Out of 14 crystals that contain carbon we seek one whose minimum direct gap is 4.2 eV to within 0.2 eV, computing the minimum direct gap for one candidate at a time with AM05 in SIESTA. For each candidate, the table lists the mean nearest-neighbour distance obtained in earlier calculations.

```
candidate  structure  mean nearest-neighbour distance (Å)
TiSiC2        P6_3mc                                1.936
SiC             R-3m                                1.759
Y3CF5          P-62m                                2.269
SiC         wurtzite                                1.891
SnC           P6_3mc                                2.194
Li2CN2        I4/mmm                                1.594
Li6SeC          R-3m                                2.226
Y3CCl5         P-62m                                2.675
Al4C3           R-3m                                1.974
ZnCO3           R-3c                                1.462
CO2           P6_222                                1.396
SiCO4          F-43m                                1.412
CaCN2           R-3m                                1.554
Ga2CS            R3m                                2.071
```

A guide for the search comes from earlier results for crystals that contain carbon. Within this group, a larger mean nearest-neighbour distance mostly goes with a smaller minimum direct gap.

1. Starting with CO2, the calculated minimum direct gap is 6.1 eV.
2. The value is too high. We move to a larger mean nearest-neighbour distance and take SiC (R-3m) (1.759 Å), which gives 1.8 eV.
3. Joining the last two results by a straight line gives a mean nearest-neighbour distance of roughly 1.556 Å for the target. The nearest candidate left is CaCN2 (1.554 Å), and it gives 4.3 eV.

With this the search is complete. This crystal meets the target of 4.2 eV within the tolerance.